# Controlling the density of TiPdSi2 (Pmc2_1) through the biaxial strain in the (001) plane

We searched for the biaxial strain in the (001) plane that brought the density of TiPdSi2 (Pmc2_1) to 5.98 g/cm³, within 0.01 g/cm³, using PBEsol calculations performed with VASP. The grid of settings comprised -1.5, 0, +1.5 and +3 % only.

The initial setting was 0 %, giving 6.04 g/cm³.

The result was too high. It is known that stretching a crystal usually lowers its density. The search therefore moved to +1.5 %, and this run gave 5.98 g/cm³. This lay close enough to the target of 5.98 g/cm³, and the search stopped after two runs.